Finding the pressure that gives ZrNb2Ru2N5 (Imm2) the wanted volume per atom

At what pressure does the volume per atom of ZrNb2Ru2N5 (Imm2) come to 10.455 Å³, within 0.020 Å³? This is settled by calculations with the unnamed code using PBE. Because runs can be performed only at 0, 5, 10 and 15 GPa, the discussion that follows is confined to these settings.

At 0 GPa, the initial calculation yields 10.626 Å³. The result so far was too high, and since pressure lowers the volume per atom, the next run used 5 GPa, which gave 10.453 Å³. Since this meets the target of 10.455 Å³ within the tolerance, the search ended here, having required two runs in all.